# Screening films with (110) faces by ionisation energy

We calculate the ionisation energy of 11 films with (110) faces with PBEsol in GPAW, one candidate at a time, until one comes within 0.090 eV of 6.545 eV. Before these calculations, the crystal structures had been relaxed with LDA.

From earlier calculations, the band gap of every candidate is already known:

```
candidate	crystal structure	film	band gap (eV)
CaF2(110)	fluorite	9.4 Å	5.8
InSb(110)	–	11 Å, Sb at the surface	0.5
In5Bi2Sb3(110)	–	11 Å, Bi at the surface	0.5
CdTe(110)	zinc blende	9.1 Å	1.5
SrO(110)	rock salt	9.0 Å	1.7
SiS2(110)	I-42d	13.3 Å	2.4
GaSb(110)	zinc blende	17.1 Å	0.5
InCuTe2(110)	I-42d	6.5 Å	0.3
ZrHfO4(110)	I4_1/a	7.1 Å	3.5
Ta2O5(110)	Cmmm	11.0 Å	2.4
ZrSnS4(110)	Imma	5.1 Å	0.9
```

Earlier results for films with (110) faces show that those with a larger band gap mostly have a higher ionisation energy. This guides which candidate to try next.

Our first calculation is for In5Bi2Sb3(110), with a result of 4.190 eV.

Too low, so we pick a candidate with a larger band gap. ZrHfO4(110) has 3.5 eV and gives 5.707 eV.

A straight line through the last two results puts the target at a band gap of about 5.2 eV. Of the candidates left, CaF2(110) comes nearest with 5.8 eV, and it gives 6.626 eV.

This is the crystal we were looking for, and the search ends here.